The lattice parameter c of DyNbS4 (I-4m2) is to reach 11.00 Å within 0.03 Å. The pressure needed is found by calculations with PBEsol in VASP 6.6.1. The available settings are limited to 0, 1, 2 and 3 GPa.

The first run, at 0 GPa, gives 11.18 Å. It is known that pressure usually shortens the lattice parameters. With the value too high, this favours 1 GPa, which gives 10.98 Å. The search is complete after two runs, as this result lies within tolerance. The setting for exactly 11.00 Å, interpolated between runs, is about 0.90 GPa.